# A search over strain along [001] under uniaxial stress for a chosen mean nearest-neighbour distance of Ir2B3 (C2/m)

To find the strain along [001] under uniaxial stress at which Ir2B3 (C2/m) had a mean nearest-neighbour distance of 2.0125 Å, within 0.0005 Å, a series of r2SCAN calculations was run in VASP. The calculations were restricted to the settings -1.5, -0.75, 0, +0.75 and +1.5 %, and no other values were accessible.

At 0 %, the first run gave 2.0101 Å.

Too low a value had been obtained, and with only one run the direction was unclear. At +1.5 %, the second run gave 2.0049 Å.

A straight line through the last two runs reached the target at about -0.69 %. The nearest available setting was -0.75 %, which gave 2.0122 Å.

Since this fell within the tolerance, the search stopped after three runs.